## Search over biaxial strain in the (11-20) plane for the target density of Si3N4 (P6_3/m)

We looked for the biaxial strain in the (11-20) plane at which the density of Si3N4 (P6_3/m) comes to 3.10 g/cm³, allowing a tolerance of 0.01 g/cm³. Each run used PBE+D3(BJ) in SIESTA 5.4.2. Bear in mind that we can only look at 0, +0.75, +1.5 and +2.25 %, since those are the settings for which runs can be done here.

The first run, at +2.25 %, gives 3.07 g/cm³. The value so far is too low. Since stretching a crystal usually lowers its density, the next setting to try is +0.75 %, which gives 3.13 g/cm³. From the last two runs, a linear estimate places the target at about +1.50 %. At +1.5 %, the closest available setting, the result is 3.10 g/cm³. That meets the target within the tolerance, which ends the search after three runs.

Each run discussed above appears in the table below, in the order it was performed.

```
strain (%),density (g/cm³)
2.25,3.07
0.75,3.13
1.5,3.10
```